The question here was which of the 11 crystals that contain aluminium reaches a minimum direct gap of 4.980 eV to within 0.100 eV. I used r2SCAN+D3(BJ) in the unnamed code and calculated the candidates one after the other.

The table below lists the volume per atom of each candidate, taken from earlier calculations.

| candidate | structure | volume per atom (Å³) |
|---|---|---|
| AlAgTe2 | P3m1 | 26.5 |
| Al8Se5S3 | P3m1 | 23.7 |
| AlGa2In3Se3S3 | Cm | 25.4 |
| AlGa4P5 | Imm2 | 20.1 |
| AlAs | zinc blende | 22.6 |
| Al4GaN5 | R-3m | 8.4 |
| Zn2AlCuS4 | I-42m | 18.7 |
| ScAlTe3 | P3m1 | 31.4 |
| Al2Ga2SiO8 | C2/m | 10.0 |
| AlAgS2 | P3m1 | 18.0 |
| Al3Ga2InP6 | P31m | 21.0 |

I chose the next candidate based on earlier results for crystals that contain aluminium, where a larger volume per atom usually comes with a smaller minimum direct gap.

My first calculation was for AlGa4P5, with a result of 1.965 eV. Because the result was too low, I looked for a smaller volume per atom and chose Al4GaN5 at 8.4 Å³. I got 5.006 eV. This crystal is the one I was looking for, so the search ended there.